Calculations with PET-MAD-S 1.6 in UPET are performed on one candidate at a time to find which of 12 crystals of space group P2_1/c that contain oxygen has a density of 10.031 g/cm³, within 0.200 g/cm³.

Known values of the mean atomic mass for the candidates are collected in the following table.

```
candidate  mean atomic mass (u)
HfTiO4                    48.39
HfO2                      70.16
SnSiO4                    35.13
HfWO4                     71.05
LiNbO3                    29.57
Ca2FeMoO6                 32.79
SiGeO4                    27.45
WO2                       71.95
Cd3TeO6                   56.08
K2CO3                     23.03
TaAsO                     90.62
NbNO                      40.97
```

Among crystals of space group P2_1/c that contain oxygen, a higher mean atomic mass has been found in earlier results to go mostly with a higher density, and the selection was guided accordingly.

1. The first crystal examined is LiNbO3, and its density is 4.107 g/cm³.
2. This result is too low, so a crystal with a higher mean atomic mass is taken next: HfWO4, with a mean atomic mass of 71.05 u. It gives 9.903 g/cm³.

At 9.903 g/cm³, HfWO4 lies within the tolerance, and two runs were required to find it.